# Finding the strain along [0001] under uniaxial stress that gives AlGaIn6N8 (P3m1) a target band gap

We want to find the strain along [0001] under uniaxial stress at which AlGaIn6N8 (P3m1) has a band gap of 0.485 eV, to within 0.001 eV, using PBE+D4 in CP2K 2026.2. Before these calculations, all structures were relaxed with PBEsol. Only the settings -4.5, -3, -1.5 and 0 % are available for runs, so the search is limited to these.

The first run, at 0 %, gives 0.388 eV.

Since the extreme setting we began with gave a value that was too low, the search could only proceed in one direction. Running -3 % next gave 0.483 eV.

The value changed the right way but fell short, so we push on to -4.5 %, which yields 0.485 eV.

This lies within the tolerance of the target, so the search ends here, after three runs.